We look for the pressure that brings the c-axis lattice thermal conductivity at 300 K of BPO4 (I-4) to 47 W/(m K), to within 1 W/(m K), with PET-OMat-S calculations run in UPET. No setting other than 0, 1.5, 3 and 4.5 GPa can be run.

The first run, at 0 GPa, gives 42 W/(m K). The first run used an end setting of the range and its result was too low, so only settings on one side remain. The next is 1.5 GPa, which gives 47 W/(m K). That meets the target 47 W/(m K) within the tolerance. Search complete after two runs.